The net spin moment per atom across crystals of space group P-3m1 and how to hit a target

The aim here is to find, among 12 crystals of space group P-3m1, one with a net spin moment per atom of 0.64 μB to within 0.06 μB. Each candidate is calculated in turn using LDA in GPAW. All calculations start from structures that had already been relaxed with PBEsol. The table below summarizes what earlier calculations give for the density of states near the Fermi level of each candidate.

```
candidate  DOS within 0.2 eV of the Fermi level (states/eV per atom)
Ti2CrN3                                                          0.5
LaTiAl2O6                                                        0.4
FePd                                                             1.1
TiNb2O6                                                          0.7
CaMn2Bi2                                                         1.4
CaMn2Sb2                                                         1.1
Fe2N                                                             1.1
ZnCu2SnO4                                                        0.6
Ni2Pt                                                            1.7
NiPd                                                             2.0
Ba2TiMoS6                                                        0.5
SrMn2P2                                                          0.8
```

Earlier results for crystals of space group P-3m1 show that those with a higher density of states near the Fermi level mostly have a larger net spin moment per atom, which helps guide the choice here. First up is Fe2N, which gives 1.03 μB. With the result above the target, we try TiNb2O6, whose density of states near the Fermi level of 0.7 states/eV per atom is lower. Its result is 0.20 μB. A linear estimate from the last two results points to a density of states near the Fermi level near 0.9 states/eV per atom. The nearest remaining candidate is SrMn2P2, at 0.8 states/eV per atom, which yields 0.60 μB. The result of 0.60 μB for SrMn2P2 is close enough to 0.64 μB, so we stop here after three runs.